For HfSiO4 (Cmmm), we look for the pressure that gives a mean nearest-neighbour distance of 1.8483 Å, accepting a deviation of 0.0006 Å. The runs are done with MACE at the MACE-MPA-0 level. The runs can only be carried out at the following settings: 0, 1.5, 3 and 4.5 GPa.

We begin with 4.5 GPa, which yields 1.8362 Å. Known from physics: pressure usually brings the atoms closer together. With the current value too low, the search moves to 3 GPa and obtains 1.8401 Å. From a linear estimate through the two most recent runs, the target should lie at about −0.2 GPa. The next run is at 0 GPa, the nearest available setting, and gives 1.8483 Å. With this, the target of 1.8483 Å is met within the tolerance, and the search stops.